For NbMoAs2 (Pmm2), the biaxial strain in the (010) plane giving a density of 8.491 g/cm³ within 0.020 g/cm³ is located with PBEsol calculations in VASP. Only 0, +1, +2 and +3 % are supported as settings for new runs.

At 0 %, a value of 8.543 g/cm³ is obtained.

It is known that stretching a crystal usually lowers its density. With the current value too high, +2 % was therefore chosen next, and 8.343 g/cm³ was obtained.

A run at +1 %, between 0 % and +2 % where the target lies, yields 8.442 g/cm³.

The target of 8.491 g/cm³ is bracketed by the adjacent settings 0 % and +1 %, neither of which is close enough. The best available result is therefore 8.442 g/cm³, from +1 %. A straight line between the two results reaches 8.491 g/cm³ at approximately +0.5 %.

All runs described above are listed below in the order in which they were made.

```
strain (%)  density (g/cm³)
0                     8.543
2                     8.343
1                     8.442
```